Using LDA in Elk 10.4.9, I vary the biaxial strain in the (001) plane until the minimum direct gap of Al2Se2BrCl (Pmm2) is 1.367 eV to within 0.008 eV. Before these runs, the structures were relaxed with PBE+D3(BJ). I can only run the calculations at -2.4, -1.2, 0, +1.2 and +2.4 %.

Starting at -2.4 %, I get 1.229 eV. My starting point was already at the end of the range, and the result there was too low. That leaves only one direction to go, so the next run was 0 %, which gave 1.341 eV. Right direction, not far enough. Next is +1.2 %, further on, which gives 1.382 eV. I found no setting that works. Between the adjacent settings 0 % and +1.2 % the result passes through 1.367 eV, but neither run is within tolerance. The nearer one is +1.2 % at 1.382 eV. Drawing a straight line between the two results, I would expect the target at roughly +0.8 %.